For TaNb5As2P4 (Imm2), the biaxial strain in the (001) plane is varied until the volume per atom comes to 16.927 Å³ within 0.010 Å³. Runs use SevenNet 0.13.0 with SevenNet-l3i5. Runs are possible only at -0.5, 0, +0.5 and +1 %.

A first run at +0.5 % yields 16.850 Å³.

With the value too low, the search moves toward +1 % because stretching a crystal usually gives it more volume. That run gives 16.927 Å³. With this result inside the tolerance, the search for 16.927 Å³ is complete.